We search for the biaxial strain in the (0001) plane that brings the density of NiO2 (R-3m) to 4.52 g/cm³, with a tolerance of 0.01 g/cm³. Each run uses PBE+D3(BJ) in VASP 6.6.1. The calculations can be set up for the following settings and no others: -1.2, 0, +1.2 and +2.4 %.

At −1.2 %, the first calculation yields 4.68 g/cm³. So far the result is too high. We know that stretching a crystal usually lowers its density. This points to 0 % as the next setting, which gives 4.60 g/cm³. Fitting a straight line to the last two results puts the target near +1.2 %. The run at +1.2 %, the nearest setting, gives 4.52 g/cm³. This meets the target of 4.52 g/cm³ within the tolerance, and the search stops.